## Computational screening of crystals of three elements by mean nearest-neighbour distance

Which of 9 crystals of three elements has a mean nearest-neighbour distance of 1.9440 Å, within 0.0200 Å? We calculate mean nearest-neighbour distance for one candidate at a time, at the PBEsol level with SIESTA 5.4.2. Below, the candidates are listed with their known mean atomic mass.

```
candidate  structure  mean atomic mass (u)
LaTiPt2      Heusler                 144.2
Li2LaPb      Heusler                  90.0
Al6CoRh        P-6m2                  40.5
Ga2TeSe         Ima2                  86.5
ScGa3O6           Cm                  35.0
Nb2W2Mo3         R3m                 120.2
CuSn2Pb2        Ccc2                 143.1
Al4NiAg3          R3                  61.3
Nb2W2Mo         C2/m                 129.9
```

Guided by earlier results for crystals of three elements, in which a higher mean atomic mass mostly accompanies a larger mean nearest-neighbour distance, the search picks candidates accordingly.

We begin with Nb2W2Mo3, obtaining 2.6930 Å. Since the value is too high, ScGa3O6 is tried next, having a lower mean atomic mass of 35.0 u. It yields 1.9335 Å. Since this agrees with the target of 1.9440 Å, the search ends with this crystal.